Tuning the volume per atom of NiCuTeSe (R3m) by pressure

At what pressure would the volume per atom of NiCuTeSe (R3m) reach 17.043 Å³, within 0.070 Å³? Calculations with PBEsol in VASP 6.6.1 were used to find out. Only a fixed set of settings was available for the simulations: 0, 4, 8 and 12 GPa.

The initial run was made at 4 GPa and gave 16.488 Å³.

The value so far was too low. Since pressure lowers the volume per atom, the next run used 0 GPa, which gave 17.076 Å³.

The value was within the tolerance of the target, which ended the search after two runs.